## The minimum optical phonon frequency of ScInN2 (R3m) as a function of pressure

At which pressure does the minimum optical phonon frequency of ScInN2 (R3m) come to 96.64 cm⁻¹, within 0.50 cm⁻¹? We answer this with PBEsol calculations in VASP. Calculations are available only at 0, 2.5, 5 and 10 GPa.

The calculation at 0 GPa, the starting point, gives 106.33 cm⁻¹. At the extreme setting the first result was too high, which leaves settings on one side only. The next run, at 2.5 GPa, gave 103.90 cm⁻¹.

From the last two runs, a linear estimate puts the target at about 10.0 GPa. The closest available setting is 10 GPa, which gives 96.69 cm⁻¹. The result meets the target of 96.64 cm⁻¹ within the tolerance, ending the search after three runs.

For reference, the table gives all runs in the sequence in which they were performed.

```
pressure (GPa)  min. optical phonon at Γ (cm⁻¹)
0                                        106.33
2.5                                      103.90
10                                        96.69
```